Target: a density of states near the Fermi level of 0.627 states/eV per atom, within 0.040 states/eV per atom, among 9 crystals of space group Cmme. Calculations run one candidate at a time, with PBE in GPAW 26.7.0. The candidates, with volume per atom as known from earlier calculations:

```
candidate	volume per atom (Å³)
NbW	17.0
Fe2Co	11.5
InAuSe	34.7
InAuO	21.5
TaW	17.1
InAuS	31.4
TiW	16.5
InAgO	20.6
WMo3	15.9
```

Among crystals of space group Cmme, a larger volume per atom has mostly gone with a lower density of states near the Fermi level in earlier results, so that guides which candidate to try. Starting with InAuO: 0.065 states/eV per atom. Since the value is too low, WMo3 is tried next for its smaller volume per atom of 15.9 Å³. It gives 0.614 states/eV per atom. Close enough to 0.627 states/eV per atom, so this crystal is the one looked for.